**Searching among crystals of space group P3m1 that contain nitrogen for a target electron–phonon coupling constant**

Which of 10 crystals of space group P3m1 that contain nitrogen has an electron–phonon coupling constant of 0.240, to within 0.010? To answer this, the electron–phonon coupling constant is calculated with r2SCAN in the unnamed plane-wave code for one candidate at a time. The Drude plasma energy of each candidate is known from earlier calculations and is listed below.

```
candidate  Drude plasma energy (eV)
TiMoN                           5.0
ZrHfCN                          4.5
Ta2NbCN2                        4.0
HfNbN                           2.8
AlGa2AsN2                       2.5
Ta3VN2                          5.2
TiVCN                           3.0
ZrNbCN                          3.3
ZrWN                            5.1
NbVN2                           3.2
```

Previous results for crystals of space group P3m1 that contain nitrogen indicate that the electron–phonon coupling constant is mostly larger where the Drude plasma energy is higher. This relation informs the selection.

The first calculation, for ZrWN, gives an electron–phonon coupling constant of 0.556. The result lies above the target. A candidate with a lower Drude plasma energy is therefore selected, namely ZrNbCN, at 3.3 eV, and its calculation yields 0.281. Drawing a straight line through the two most recent results, the target corresponds to a Drude plasma energy of approximately 3.0 eV. The closest remaining candidate is TiVCN, at 3.0 eV, which gives 0.293. The outcome for TiVCN runs against the guiding tendency and takes the value further from the target. The Drude plasma energy is therefore an imperfect guide, and the search goes on. To lower the result, the search moves to a lower Drude plasma energy, selecting HfNbN (2.8 eV). The value obtained is 0.241. This crystal thus satisfies the criterion, and the search ends here.